# How we set the lattice parameter c of Ta2NbCo9 (P-3m1) by changing the pressure

We used SevenNet with SevenNet-0 to work out which pressure gave Ta2NbCo9 (P-3m1) a lattice parameter c of 6.2458 Å, allowing 0.0040 Å either way. Only the settings 0, 2.5, 5, 7.5 and 10 GPa are admissible for the calculations.

We opened with a run at 0 GPa. It returned 6.3115 Å. At this point the value was too high. We knew that pressure usually shortens the lattice parameters, so we moved to 2.5 GPa, which gave 6.2889 Å.

Joining the last two results with a straight line pointed to about 7.3 GPa for the target. The run at 7.5 GPa, the nearest available setting, gave 6.2485 Å. This result was close enough to the target of 6.2458 Å, and the search ended after three runs.